Calculations with PBEsol in VASP were used to find the share of W replaced by Mo that brings the density of WO3 (ReO3 type) to 7.02 g/cm³ within 0.10 g/cm³. Calculations are available only at 0, 33.3, 66.7 and 100 %.

The first run, at 33.3 %, gives 6.12 g/cm³. Too low. With only one run, the direction is unknown, so 66.7 % was tried next. The result is 5.26 g/cm³. Moving in the opposite direction, to 0 %, gives 6.97 g/cm³. The result agrees with the target of 7.02 g/cm³ within the tolerance, so no further runs were made.

All runs are summarized in the table below, in the sequence in which they were carried out.

\begin{tabular}{lr}
\hline
share replaced (\%) & density (g/cm³) \\
\hline
33.3 & 6.12 \\
66.7 & 5.26 \\
0 & 6.97 \\
\hline
\end{tabular}